For Zn2AlInO5 (P6_3/mmc), the biaxial strain in the (0001) plane is varied until the volume per atom equals 11.48 Å³ within 0.02 Å³. Each run uses PBEsol in the unnamed plane-wave code. Runs are possible only at the following settings: -1, 0, +1 and +2 %.

A first calculation at 0 % gives 11.36 Å³. With the result too low, the search turns to the side indicated by physics: stretching a crystal usually gives it more volume. Accordingly, +2 % is run next and returns 11.62 Å³. A straight line through the last two runs reaches the target at about +0.9 %. The nearest available setting is +1 %, which gives 11.49 Å³. The result matches 11.48 Å³ within the tolerance. The search ends here.